Which strain along [100] under uniaxial stress gives Ag2TeO3 (C2/m) a volume per atom of 18.28 Å³, within 0.01 Å³? We answer this with PBEsol calculations in VASP. We restrict the search to -3, -2, -1 and 0 %, since these are the only settings at which a run is possible.

The first run, at -3 %, gives 18.18 Å³. The value so far is too low. Since stretching a crystal usually gives it more volume, we move to -2 %, which gives 18.24 Å³. If we draw a straight line through the last two results, it hits the target near -1.3 %. At -1 %, the nearest setting, we obtain 18.28 Å³. This is within the tolerance, so the search stops here.